We seek the share of Lu replaced by Sc at which Lu8Te (P-62m) attains a lattice parameter a of 8.65 Å, within 0.03 Å, using PBE calculations in the unnamed code. Calculations are, however, available only at 0, 37.5, 62.5, 87.5 and 100 %, so the answer must be drawn from these settings alone.

The first run, at 0 %, gives 9.01 Å. 37.5 % is taken next, because the first run, made at the outermost setting, returned a value that was too high and so left only one direction open. The value at 37.5 % is 8.85 Å. A linear estimate from the last two points places the target near 84 %, so the next run is at 87.5 %, the closest setting available. It gives 8.54 Å. A straight line through the last two runs reaches the target at about 70 %. The nearest available setting is 62.5 %, which gives 8.65 Å. With the target met to within the tolerance, nothing further is required.